In this example, the question is at which biaxial strain in the (001) plane the density of SiC7 (P-43m) reaches 3.26 g/cm³, within 0.01 g/cm³. To answer it, we run calculations with PBE in VASP. Before you choose, check which settings are available. The calculations exist only for -1, 0, +1 and +2 %.

Starting at 0 %, the result is 3.36 g/cm³. So far the value is too high. Since stretching a crystal usually lowers its density, the next setting should lie on the side this points to, so we try +2 %. It gives 3.26 g/cm³. Since this lies within the tolerance, no further runs are needed.